Suppose we need a mean nearest-neighbour distance of 2.43 Å, within 0.02 Å, and have 10 crystals that contain selenium to choose from. Using PBE+D3(BJ) in VASP, we calculate the mean nearest-neighbour distance of one candidate after another. Here are the candidates with their known mean atomic mass:

```
candidate      structure  mean atomic mass (u)
TaSn3Te3Se5           Pm                109.56
Mo2SeS3           Pmc2_1                 61.18
PtSn2Se2S4          P3m1                 79.85
ScNbTe2Se2        Pmn2_1                 91.83
LaCuBi2Se5          P3m1                112.81
ScSb3Te5Se            Cm                112.72
WMoSe2S2              Pm                 83.64
NbMo3Te3Se2S3         Pm                 84.81
Sn2Te3Se            P3m1                116.53
Ga2TeSe           P6_3mc                 86.50
```

Earlier results show a rule for crystals that contain selenium: if the mean atomic mass is higher, the mean nearest-neighbour distance is mostly larger too. The choice follows this rule.

Candidate one is Sn2Te3Se, and its mean nearest-neighbour distance is 2.97 Å. Since the value is too high, the next candidate has a lower mean atomic mass: PtSn2Se2S4 with 79.85 u, giving 2.56 Å. This lies above the target. A crystal with a lower mean atomic mass comes next, namely Mo2SeS3 (61.18 u), and the result is 2.42 Å. This is the crystal we were looking for.